**Screening crystals of four elements by band gap**

Suppose we need a band gap of 2.676 eV, within 0.200 eV, and have 12 crystals of four elements to choose from. Using HSE06+D3(BJ) in the unnamed code, we calculate the band gap of one candidate after another. The structures themselves were relaxed with PBE, not with the method used for the values. We already have the mean atomic mass for all of them, as listed below.

```
candidate    structure  mean atomic mass (u)
MgZnIN             R3m                    58
ScInCdO4           R3m                    48
Mg2HfSnO6           R3                    44
Al2Ga3SbAs4        R3m                    68
AlIn4Sb3N2         R3m                    88
BaCaTi2O6       P4/mmm                    37
Li2TaSbO6           R3                    41
CsCuAuCl3         Ama2                    83
YSc4AlN6          C2/m                    32
Cd3Hg2Se2S3        R3m                    99
Al2In2As3P        Fmm2                    67
Al7Sb3As3P          P1                    58
```

We can use a trend from earlier results: in crystals of four elements, a higher mean atomic mass usually comes with a smaller band gap.

The first candidate is BaCaTi2O6, with a band gap of 3.243 eV. Since the value is too high, the next candidate has a higher mean atomic mass: Mg2HfSnO6 with 44 u, giving 5.358 eV. This is a step in the wrong direction: Mg2HfSnO6 breaks the rule of thumb. More than mean atomic mass matters here, and we keep looking. To come down, we choose CsCuAuCl3, whose mean atomic mass is higher, at 83 u. Its result is 2.400 eV. Too low. We pick a crystal with a lower mean atomic mass, Al2Ga3SbAs4 (68 u), and get 0.558 eV. Against the rule of thumb, Al2Ga3SbAs4 took us away from the target. The mean atomic mass alone does not decide the result, so the search goes on. Since the value is too low, the next candidate has a lower mean atomic mass: ScInCdO4 with 48 u, giving 2.568 eV. This is the crystal we were looking for.